# Strain along a shortest lattice vector under uniaxial stress and the minimum direct gap of MoTe2 (single layer): locating a target value

Exercise: at which strain along a shortest lattice vector under uniaxial stress does the minimum direct gap of MoTe2 (single layer) reach 1.19 eV, within 0.01 eV? We answer this with calculations using PBEsol in GPAW 26.7.0. Calculations are available only at 0, +1.2, +2.4 and +4.8 %.

We start at 0 %. The result is 1.21 eV. Since the first run sits at the end of the range and gives a value that is too high, only one direction is open. We try +2.4 %. This gives 1.12 eV. The target falls between the values at 0 % and +2.4 %. The next setting, +1.2 %, lies between them. It gives 1.16 eV. No setting meets the tolerance. The target 1.19 eV falls between the results for 0 % and +1.2 %, which are neighbouring settings. The closer of the two is 0 %. It gives 1.21 eV. A linear estimate puts the target at about +0.5 %.